The question is which of 11 crystals of space group R-3 has a maximum zone-centre phonon frequency without LO shift of 773.0 cm⁻¹, within 20.0 cm⁻¹. The maximum zone-centre phonon frequency without LO shift is calculated for one candidate at a time with PBE in VASP. Below, the candidates are listed with their mean nearest-neighbour distance, taken from earlier calculations.

| candidate | mean nearest-neighbour distance (Å) |
|---|---|
| MgTiB2O6 | 1.5230 |
| CaPtF6 | 2.0049 |
| SrSnB2O6 | 1.5747 |
| RbAsF6 | 1.9261 |
| MgCdC2O6 | 1.4851 |
| TaPb2BiO6 | 2.1659 |
| NaSbO3 | 2.0809 |
| Sc3GaO6 | 2.0316 |
| CsSbF6 | 2.0822 |
| W3MoO12 | 1.9134 |
| MgTiO3 | 1.9131 |

For crystals of space group R-3, those whose mean nearest-neighbour distance is larger have mostly had a maximum zone-centre phonon frequency without LO shift that is lower, according to earlier results. That guides which candidate comes next.

NaSbO3 is calculated first and gives 620.7 cm⁻¹.

Since the value is too low, a smaller mean nearest-neighbour distance is needed. RbAsF6 has 1.9261 Å and gives 646.2 cm⁻¹.

Below target. The next choice is MgTiO3, with a smaller mean nearest-neighbour distance of 1.9131 Å, giving 689.1 cm⁻¹.

The result is below the target. I turn to a crystal with a smaller mean nearest-neighbour distance, SrSnB2O6 (1.5747 Å), which gives 1193.3 cm⁻¹.

Summary after four runs: the search found no crystal. With 773.0 cm⁻¹ as the target, the search rule and the results in hand place the wanted mean nearest-neighbour distance between 1.5747 Å and 1.9131 Å, and no remaining candidate has a value there. The closest result was 689.1 cm⁻¹, for MgTiO3.